At which share of Se replaced by Te does the density of AlCuSeS (P-4) come to 4.312 g/cm³, within 0.020 g/cm³? Calculations with r2SCAN, performed in VASP 6.6.1, are used to answer this. Calculations are available only at the following settings: 0, 25, 50, 75 and 100 %.

The first run, at 50 %, gives 4.422 g/cm³.
Since the result exceeds the target and the direction is not yet known, a further run is made at 25 %, giving 4.317 g/cm³.
This satisfies the tolerance, and the search is concluded.